Problem: at which pressure does the change in volume per atom of Al2PN (P3m1) reach -3.7 %, within 0.2 %? Calculations with PET-OMAD-S in UPET 0.3.1 answer this. Only the following settings are available for calculation: 1.5, 3, 4.5 and 6 GPa.

First run: 3 GPa, result -2.5 %.

Too high. To find the direction, a second run follows at 6 GPa, with the result -4.7 %.

A straight line through the last two runs reaches the target at about 4.6 GPa. The nearest available setting is 4.5 GPa, which gives -3.6 %.

The deviation from the target -3.7 % is within the tolerance. The search ends here.